This part asks at which biaxial strain in the (110) plane the mean nearest-neighbour distance of CdZnS2 (P-4m2) comes to 2.411 Å, with a tolerance of 0.001 Å. To answer this, calculations were run with PBEsol in VASP. It should be kept in mind that runs are possible only at -1.6, -0.8, 0, +0.8 and +1.6 %.

The first run, at 0 %, gives 2.403 Å. The current result is too low. From physics it is known that stretching a crystal usually moves its atoms apart. Following this, the next run used +0.8 % and gave 2.407 Å. Drawing a straight line through the last two results puts the target at about +1.60 %. The closest available setting is +1.6 %, and there the value is 2.411 Å. This meets the target of 2.411 Å within the tolerance, and the search ends.